# Finding the biaxial strain in the (0001) plane that gives ThGa2 (P6/mmm) a specified strain normal to the plane

At which biaxial strain in the (0001) plane does the strain normal to the plane of ThGa2 (P6/mmm) come to 1.19 %, within 0.20 %? Calculations with PBEsol, carried out in the unnamed code, are used to answer this. Runs are possible at -1.5, -0.75, +0.75 and +1.5 %, and at no intermediate or other setting.

Starting at -0.75 %, the calculation gives 0.76 %.

The result so far is too low, and since a crystal that is stretched in a plane usually gets thinner across it, the setting -1.5 % is the appropriate next step. It gives 1.54 %.

The search ends without a setting that reaches 1.19 % within the tolerance. Between the neighbouring settings -1.5 % and -0.75 % the target is crossed, but neither result is close enough. Of the two, -1.5 % comes closest with 1.54 %. Interpolating linearly gives about -1.16 %.